## Control of the maximum zone-centre phonon frequency without LO shift of SnO2 (rutile) by biaxial strain in the (001) plane

We sought the biaxial strain in the (001) plane at which the maximum zone-centre phonon frequency without LO shift of SnO2 (rutile) reaches 749 cm⁻¹, within 1 cm⁻¹, using PET-OMat-S+D3(BJ) calculations in UPET 0.3.1. Runs can be performed at -1.5, -1, -0.5 and 0 %, and at no other setting.

The first run, at 0 %, gave 724 cm⁻¹. At the end of the range, the first run fell short of the target. This leaves only settings on one side as candidates. We therefore turn to -1 %. It gives 741 cm⁻¹. A linear estimate from the last two runs places the target near -1.47 %. We used the nearest available setting, -1.5 %, and obtained 749 cm⁻¹. This lies within the tolerance of the target value. No further runs are needed.